Finding the shear strain between [0001] and [11-20] that gives KSn2AsBr2 (P-6m2) a chosen mean nearest-neighbour distance

Using PBEsol in VASP, we look for the shear strain between [0001] and [11-20] at which the mean nearest-neighbour distance of KSn2AsBr2 (P-6m2) equals 3.038 Å to within 0.002 Å. The choice is limited to 0, +1.2, +2.4 and +3.6 %. Runs at other settings are not possible.

A first run at 0 % yields 3.069 Å. Because the first run already sat at the end of the range and came out too high, every remaining setting lies on one side of it. We therefore continued with +1.2 % and obtained 3.058 Å.

A straight line through the last two runs reaches the target at about +3.4 %. The nearest available setting is +3.6 %, which gives 3.037 Å. This is within the tolerance, so the search ends here.